The density of HfS2 (CdI2 type) is to reach 6.36 g/cm³, within 0.03 g/cm³, by choice of the biaxial strain in the (0001) plane. Runs use MACE-MPA-0+D3(BJ) in MACE. The available settings are limited to -3, -1.5, 0, +1.5 and +3 %.

Starting at 0 % gives 6.22 g/cm³.

The value so far is too low. Since stretching a crystal usually lowers its density, the next run uses −1.5 %, which gives 6.37 g/cm³.

That meets the target: −1.5 %, with 6.37 g/cm³.